At which strain along [11-20] under uniaxial stress does the transverse strain of Bi5Sb3 (R3m) come to -0.295 %, within 0.060 %? The following runs with r2SCAN in the unnamed plane-wave code settle this. The workflow can run calculations only at -1.6, -0.8, +0.8 and +1.6 %.

We start at -0.8 % and obtain 0.310 %.

The current value is too high. Since a crystal that is stretched in one direction usually shrinks across it, the next setting has to lie on the side that corrects this, which is +1.6 %. It gives -0.618 %.

A straight line through the last two runs reaches the target at about +0.76 %. The nearest setting available is +0.8 %, which gives -0.315 %.

This meets the target within the tolerance, and the search is complete after three runs.